**Tuning the lattice parameter a of ZnO (wurtzite) through the share of O replaced by S**

The task is to find the share of O replaced by S at which ZnO (wurtzite) has a lattice parameter a of 3.551 Å, to within 0.030 Å, using calculations with MACE-MPA-0 in MACE. You are limited to the settings 0, 25, 50, 75 and 100 %, and no runs can be made at values in between.

Our first run is at 75 %, and it comes out at 3.730 Å.

Because the result is too high and a single run says nothing about the direction, we add a run at 50 %. The result is 3.563 Å.

That is close enough to the target of 3.551 Å, and the search stops after two runs.